This section determines the pressure that brings the density of Li2InSn (Heusler) to 6.311 g/cm³ within 0.040 g/cm³. The calculations use PET-OMAD-S in UPET 0.3.1. The calculations cover only the settings 0, 2, 4, 6 and 8 GPa.

The first run, at 4 GPa, gives 5.910 g/cm³.

So far the value is too low. Given that pressure raises the density, the search turns to 6 GPa, where the calculation yields 6.115 g/cm³.

From a linear estimate through the last two points, the target lies at about 7.9 GPa. At 8 GPa, the closest available setting, the calculation gives 6.301 g/cm³.

The result is close enough to the target of 6.311 g/cm³, so no further run is needed.